Which of 11 point defects in crystals that contain sulfur has a change in volume per atom of −0.79 %, within 0.10 %? Candidates are calculated one after another with PBE+D3(BJ) in VASP.

Each candidate's distance to the site's neighbours, taken from earlier calculations, is shown in the following table.

```json
[
  {"candidate": "HfPtSe3S", "crystal structure": "P3m1", "defect": "I-doped, cell of 24 atoms", "mean distance to neighbours (Å)": 2.699},
  {"candidate": "VMo3Te2S6", "crystal structure": "P3m1", "defect": "P-doped, cell of 36 atoms", "mean distance to neighbours (Å)": 2.431},
  {"candidate": "Mo4TeSe3S4", "crystal structure": "P3m1", "defect": "In-doped, cell of 36 atoms", "mean distance to neighbours (Å)": 2.839},
  {"candidate": "PtSeS", "crystal structure": "P2/m", "defect": "12.5% Sb", "mean distance to neighbours (Å)": 2.643},
  {"candidate": "VSbS4", "crystal structure": "P-6m2", "defect": "Mo-doped, cell of 24 atoms", "mean distance to neighbours (Å)": 2.430},
  {"candidate": "WMoTeS3", "crystal structure": "P3m1", "defect": "Nb-doped, −1.5% biaxial strain in the (0001) plane, cell of 24 atoms", "mean distance to neighbours (Å)": 2.594},
  {"candidate": "ZrHfNbS6", "crystal structure": "Cm", "defect": "16.7% P", "mean distance to neighbours (Å)": 2.522},
  {"candidate": "ZrSnSe2S2", "crystal structure": "Pm", "defect": "P-doped, cell of 24 atoms", "mean distance to neighbours (Å)": 2.637},
  {"candidate": "TiSn3Se5S3", "crystal structure": "P3m1", "defect": "Sb-doped, cell of 36 atoms", "mean distance to neighbours (Å)": 2.692},
  {"candidate": "Mo4Te3SeS4", "crystal structure": "P3m1", "defect": "25% V", "mean distance to neighbours (Å)": 2.385},
  {"candidate": "CuBiSCl2", "crystal structure": "Cmcm", "defect": "16.7% Sn", "mean distance to neighbours (Å)": 2.980}
]
```

In earlier results for point defects in crystals that contain sulfur, crystals whose distance to the site's neighbours is larger mostly had a larger change in volume per atom. The search follows this rule within the family.

1. The search opens with Nb-doped WMoTeS3, whose change in volume per atom comes out as 0.11 %.
2. Since the result exceeds the target, P-doped VMo3Te2S6 follows, its distance to the site's neighbours being smaller at 2.431 Å. The result is −0.44 %.
3. Too high a value calls for a smaller distance to the site's neighbours. The candidate Mo4Te3SeS4 with 25% V, with 2.385 Å, is calculated next and gives −1.03 %.
4. The last two points, taken on a straight line, suggest a distance to the site's neighbours of about 2.404 Å. The best remaining match is Mo-doped VSbS4, with 2.430 Å, and its result is −0.86 %.

Here the crystal that was looked for is found, and no further candidates are needed.